The aim is to find the biaxial strain in its plane at which the mean nearest-neighbour distance of WMoSe2S2 (single layer) reaches 2.444 Å, to within 0.001 Å. Calculations with PBEsol in the unnamed plane-wave code are used for this. Only the following settings can be calculated: 0, +0.75, +1.5 and +2.25 %.

A first run at 0 % yields 2.434 Å. So far the value is too low. It is known that stretching a crystal usually moves its atoms apart. Accordingly, +0.75 % is tried next and gives 2.439 Å. A linear estimate from the last two runs puts the target near +1.50 %. The closest setting available, +1.5 %, gives 2.444 Å. The result is close enough to the target, and no further runs are needed.